Finding the strain along [110] under uniaxial stress that gives CuS (P4_2/mmc) a chosen uniaxial stress

For CuS (P4_2/mmc) I look for the strain along [110] under uniaxial stress at which the uniaxial stress comes to 0.10 GPa, within 0.01 GPa, using PBEsol calculations in GPAW 26.7.0. Keep in mind that the only settings I am able to compute are -3, -1.5, +1.5 and +3 %.

I begin at −1.5 %, which gives −0.04 GPa. So far the result is too low, and I know that more stretching needs more tensile stress. That points me to +1.5 %. It gives 0.05 GPa. Drawing a straight line through the last two results, I expect the target near +3.2 %. I take the closest available setting, +3 %, and get 0.10 GPa. This is close enough to the target of 0.10 GPa, and the search ends after three runs.